Here is how I searched 9 crystals of the CsCl type for a density of 15.5 g/cm³, to within 0.5 g/cm³. Each candidate was calculated separately with PBEsol in Quantum ESPRESSO 7.5. For guidance I used the known mean atomic mass of each candidate, given in this table.

```
candidate  mean atomic mass (u)
LiI                        66.9
NiPt                      126.9
KBa                        88.2
IrSi                      110.2
HgO                       108.3
VRu                        76.0
RuRe                      143.6
NbRu                       97.0
TaW                       182.4
```

Earlier results for crystals of the CsCl type show that those with a higher mean atomic mass mostly have a higher density, so I used that to guide my choice.

First up was TaW, at 18.4 g/cm³.

Too high. Next I took RuRe, whose mean atomic mass is lower (143.6 u), and got 16.8 g/cm³.

Joining the last two results with a straight line, I expected the target at a mean atomic mass of roughly 112.1 u. So I took IrSi (110.2 u) and got 13.9 g/cm³.

Following a straight line through the last two results, the target lies at a mean atomic mass of about 128.6 u. The nearest crystal left is NiPt (126.9 u), and its result was 16.6 g/cm³.

After four runs, I have to stop the search without a match. Going by the results so far and the rule I used to pick candidates, the crystal we want should have a mean atomic mass between 110.2 u and 126.9 u, but none of the candidates I haven't tried yet falls in that range. The closest I got was NiPt's, at 16.6 g/cm³.